# Finding the share of Pt replaced by Pd that gives Pt2SiGe (Pmc2_1) a target formation energy

At which share of Pt replaced by Pd does the formation energy of Pt2SiGe (Pmc2_1) come to −0.5085 eV/atom, within 0.0040 eV/atom? Calculations with PBE in the unnamed code answer the question. Runs exist only at the following settings: 0, 25, 50, 75 and 100 %.

We start at 50 % and obtain −0.5261 eV/atom. Since the value is too low and one run gives no direction, the next run goes to 75 %. It returns −0.5080 eV/atom. With this result inside the tolerance, the search is complete. An interpolation between the runs places the exact value of −0.5085 eV/atom near 74.3 %.